## Crystals that contain arsenic: selection by density

To identify which of 8 crystals that contain arsenic had a density of 5.4 g/cm³ within 0.1 g/cm³, the candidates were calculated individually with PBE in GPAW. The table below gives the known mean atomic mass of each candidate.

| candidate | mean atomic mass (u) |
|---|---|
| GaAs (zinc blende) | 72.3 |
| InAs (wurtzite) | 94.9 |
| InAs (zinc blende) | 94.9 |
| SnAs (rock salt) | 96.8 |
| AlAs (zinc blende) | 51.0 |
| GaAs (Imm2) | 72.3 |
| LaAs (P4/mmm) | 106.9 |
| GaAs (wurtzite) | 72.3 |

In earlier results for crystals that contain arsenic, crystals whose mean atomic mass was higher mostly also had a higher density. Candidates were chosen with this in mind. The first calculation, for GaAs (wurtzite), yielded 5.0 g/cm³. To raise the result, a candidate with a higher mean atomic mass was selected, namely InAs (wurtzite) (94.9 u). It gave 5.4 g/cm³. This crystal satisfied the requirement of 5.4 g/cm³, and the search closed after two runs.